The 12 candidates are crystals that contain antimony, and the aim is a formation energy of -1.843 eV/atom within 0.060 eV/atom. Calculations use PBE+U in VASP, one candidate per run. Values of volume per atom from earlier calculations are given for each candidate in the table below.

| candidate | volume per atom (Å³) |
|---|---|
| SmEu2Pt7Sb4 (C2/m) | 21.9 |
| Rb2Co2Sb2O7 (C2/m) | 20.0 |
| EuPtSb (Pnma) | 24.3 |
| CrHgSbO4 (Pnma) | 16.6 |
| Nd2CrSbO6 (I4mm) | 15.1 |
| GdAuSbAs (P4/nmm) | 23.0 |
| CoSb2O6 (P4_2/mnm) | 11.7 |
| SrV2Sb2O7 (R32) | 18.4 |
| MnFeSbO6 (P4_2nm) | 10.9 |
| EuAl2Sb4 (Pnma) | 30.4 |
| Cr3Ag2SbO8 (R-3m) | 12.6 |
| Ni6SbAsO12 (F-43m) | 10.8 |

Previous results for crystals that contain antimony indicate that a larger volume per atom mostly comes with a higher formation energy. Candidates were chosen with this in mind.

GdAuSbAs is calculated first. Its formation energy comes out as -0.683 eV/atom. Since the last value exceeds the target, a candidate with a smaller volume per atom is chosen. CoSb2O6 (11.7 Å³) gives -1.813 eV/atom. With this, a crystal matching the target of -1.843 eV/atom is identified. The search ends here.